We search 11 crystals that contain fluorine for a maximum zone-centre phonon frequency without LO shift of 351.4 cm⁻¹, within 20.0 cm⁻¹. The calculations use PBEsol in SIESTA 5.4.2. One candidate is done at a time. From earlier calculations, the bulk modulus is known for every candidate. It is listed below.

```
candidate    structure  bulk modulus (GPa)
MgZnNF           P-6m2               122.8
NaTlGeF6         F-43m                35.4
ZnCuF4            Cmmm               114.1
Tl2SnF6          Fm-3m                27.5
CdSnF4            R-3m                95.2
La2Br3F3           P-6                59.3
CuGePF          P4/mmm                95.5
ScH2F           P4/mmm                59.1
TlAgGeF6         F-43m                42.2
K2PdF6           Fm-3m                20.8
Na6Se2ClO8F      Fm-3m                39.9
```

Earlier data on crystals that contain fluorine help here. Those with a higher bulk modulus tend to have a lower maximum zone-centre phonon frequency without LO shift. So the bulk modulus points to the next candidate. For Na6Se2ClO8F, the first candidate, the calculation gives 776.2 cm⁻¹. Since the result is too high, the next candidate has a higher bulk modulus. This is CdSnF4, with 95.2 GPa. Its result: 332.2 cm⁻¹. The result is within the tolerance. The search ends with this crystal.